Calculations with mBJ in VASP 6.6.1 are used to find the strain along [100] under uniaxial stress at which the effective electron mass of CaSO4 (Cmcm) equals 2.67 mₑ within 0.01 mₑ. The calculations start from structures already relaxed with r2SCAN. Only the settings -1.6, -0.8, 0, +0.8 and +1.6 % are available for calculation, and no values in between can be run.

First, -0.8 %: the run gives 2.53 mₑ. That lies below the target. To find the direction, a second run is made at -1.6 %, and it gives 2.48 mₑ. Drawing a straight line through the last two results puts the target near +1.44 %. The run at +1.6 %, the nearest setting, gives 2.75 mₑ. A straight line through the last two runs reaches the target at about +0.65 %. The nearest available setting, +0.8 %, gives 2.67 mₑ. That result is within the tolerance, and the search stops after four runs.